Sought is the pressure that brings the density of GeBi2Te2S2 (Imm2) to 6.922 g/cm³, to within 0.040 g/cm³, as calculated with PET-MAD-S 1.6 in UPET. The setting must be one of 0, 2, 4 and 6 GPa, as no other runs are possible.

The first run, at 0 GPa, gives 6.313 g/cm³.

Known from physics: pressure raises the density. With the current value too low, the search moves to 4 GPa and obtains 6.928 g/cm³.

Here the result meets the target of 6.922 g/cm³ within the tolerance, and the search is finished.

An interpolation between the runs puts exactly 6.922 g/cm³ at about 3.96 GPa.